This section determines which share of Ti replaced by Hf brings the lattice parameter a of Ti3NbO8 (C2/m) to 9.470 Å within 0.020 Å, using MACE-MPA-0 in MACE 0.3.16. Calculations are available only at 0, 33.3, 66.7 and 100 %.

The first run, at 0 %, gives 9.418 Å.

A value that is too low at the extreme setting of the range leaves only one direction open. The search continued with 33.3 % and obtained 9.540 Å. The search ends without a suitable setting. The target 9.470 Å lies between the results for the neighbouring settings 0 % and 33.3 %, but neither falls within the tolerance. The closest is 0 %, with 9.418 Å, and a straight line between the two results reaches the target at about 14 %.